### Picking a crystal from crystals with the antifluorite structure by its density

Which of these 13 crystals with the antifluorite structure has a density of 4.08 g/cm³, within 0.30 g/cm³? I calculated the density with r2SCAN in GPAW 26.7.0, one candidate at a time.

This table gives the mean atomic mass of each candidate, known before the search.

| candidate | mean atomic mass (u) |
|---|---|
| Li2S | 15 |
| Cd2Si | 84 |
| Na2O | 21 |
| Na2Se | 42 |
| Na2S | 26 |
| Cd2Au | 141 |
| Be2B | 10 |
| K2Se | 52 |
| Na2Te | 58 |
| In2Ni | 96 |
| Sn2C | 83 |
| Al2Pb | 87 |
| Sr2Si | 68 |

The choice follows a trend seen earlier among crystals with the antifluorite structure, where a higher mean atomic mass mostly goes with a higher density.

First candidate: Na2Te, with 2.99 g/cm³. That is too low, so next is a crystal with a higher mean atomic mass: Sr2Si, with 68 u. It gives 3.04 g/cm³. Too low. I moved to Sn2C, whose mean atomic mass is higher at 83 u, and got 6.61 g/cm³. After three runs, the search ends without a match. Going by the results so far and the rule I used to pick candidates, the crystal I am after should have a mean atomic mass between 68 u and 83 u, but none of the untried candidates falls in that range. The closest I got was Sr2Si, at 3.04 g/cm³.